A search of crystals of space group P6/mmm for a chosen volume per atom

The question is which of 10 crystals of space group P6/mmm has a volume per atom of 19.0 Å³, within 1.0 Å³. The volume per atom is calculated with PBE in VASP 6.6.1, one candidate at a time.

For each candidate, the table gives the mean atomic mass, which is known in advance.

```
candidate	mean atomic mass (u)
In3Sb2As	110.48
Al4B3Sb	32.76
Li4HN	7.13
RbBaSi2	69.74
TeS2F2	45.94
Ti4C3	32.50
Si2GeC3	27.47
RbNa3Te2	68.27
Cs2Zn	110.40
PtSi4Ge	63.34
```

Within crystals of space group P6/mmm, previous results suggest that a higher mean atomic mass usually comes with a larger volume per atom, so the mean atomic mass serves as a guide.

Starting with RbBaSi2, the calculation gives 48.6 Å³. To bring the result down, a crystal with a lower mean atomic mass is needed, and Li4HN, with a mean atomic mass of 7.13 u, gives 15.3 Å³. Since the result lies below the target, the next candidate should have a higher mean atomic mass. The crystal Si2GeC3, with 27.47 u, gives 18.6 Å³. This result lies within the tolerance, and the crystal is the one sought.